Which of the bismuth-doped crystals reaches the wanted maximum gap near the Fermi level

The question here is which of 11 bismuth-doped crystals has a maximum gap near the Fermi level of 1.4 eV, within 0.1 eV. The maximum gap near the Fermi level is calculated for one candidate at a time with PBE in GPAW 26.7.0.

As a starting point, the workflow draws on earlier calculations of the distance to the site's neighbours, listed here for every candidate.

```
candidate,crystal structure,defect,mean distance to neighbours (Å)
Ge2SnTe3,Cm,"Bi-doped, cell of 24 atoms",3.209
ZnCd2HgTe4,I-4,"Bi-doped, cell of 32 atoms",3.065
SiGeSnN4,Cm,"Bi-doped, cell of 28 atoms",2.239
CdHgTeS,Pmm2,"Bi-doped, cell of 32 atoms",2.898
SiGeS4,I-4,"Bi-doped, cell of 30 atoms",2.612
KAs4ClO6,P6/mmm,"Bi-doped, cell of 36 atoms",2.176
GeO2,P4_12_12,"Bi-doped, cell of 24 atoms",2.127
SiC,I-4m2,"Bi-doped, +0.5% biaxial strain in the (001) plane, cell of 32 atoms",2.168
ZnSe,I-4m2,"Bi-doped, −1% biaxial strain in the (001) plane, cell of 32 atoms",2.640
Li2S,Immm,"Bi-doped, +3.6% biaxial strain in the (110) plane, cell of 24 atoms",2.734
BaLi4Se2I2,P4/mmm,"Bi-doped, cell of 36 atoms",2.772
```

Among bismuth-doped crystals, earlier results show that those with a larger distance to the site's neighbours mostly have a smaller maximum gap near the Fermi level. This guides the choice of the next candidate.

For Bi-doped SiGeSnN4, the first crystal calculated, the maximum gap near the Fermi level is 0.4 eV.

This is too low, so the next candidate should have a smaller distance to the site's neighbours. The choice is Bi-doped SiC, whose distance to the site's neighbours is 2.168 Å, and it gives 1.4 eV.

This crystal is therefore the one the search was looking for, and the search ends after two runs.